Calculations with PBE+D3 in SIESTA 5.4.2 are made, one candidate after another, to find which of 10 single layers reaches a band gap of 3.08 eV within 0.20 eV.

The table below gives, for each candidate, the mean nearest-neighbour distance obtained in earlier calculations.

| candidate | mean nearest-neighbour distance (Å) |
|---|---|
| GeSnSb4Te8 | 3.01 |
| MgBr2 | 2.70 |
| Sb2TeSe2 | 2.80 |
| MgCdBr4 | 2.73 |
| GaInTe2 | 2.72 |
| SnO | 2.19 |
| InBi2SbTe6 | 3.05 |
| In2S3 | 2.61 |
| Bi2Te2Se | 3.09 |
| BN | 1.46 |

For single layers, previous results indicate that the band gap is mostly smaller where the mean nearest-neighbour distance is larger. The choice of the next candidate is based on this trend. The first calculation concerns InBi2SbTe6, and the result is 0.40 eV. Since the value is too low, SnO is calculated next, its mean nearest-neighbour distance (2.19 Å) being smaller. The result is 2.42 eV. As the result falls short of the target, the next candidate should have a smaller mean nearest-neighbour distance. BN, with 1.46 Å, gives 4.55 eV. The search is concluded with a negative result. According to the results so far and the rule applied, the mean nearest-neighbour distance of the sought crystal ought to lie in the interval from 1.46 Å to 2.19 Å. Every untried candidate lies outside it. The closest value recorded is 2.42 eV, for SnO.